Mean nearest-neighbour distance of Ti5Te4 (I4/m) as a function of pressure

Calculations with r2SCAN in VASP are used to identify the pressure that brings the mean nearest-neighbour distance of Ti5Te4 (I4/m) to 2.793 Å, within 0.001 Å. The set of permitted settings comprises 0, 0.5, 1 and 1.5 GPa and nothing beyond these.

The search begins at 0 GPa, where the result is 2.797 Å. The result so far is too high. The relation that pressure usually brings the atoms closer together determines the side on which the search continues, and the calculation at 0.5 GPa yields 2.792 Å. The result is therefore close enough to the target of 2.793 Å, and the search ends after two runs.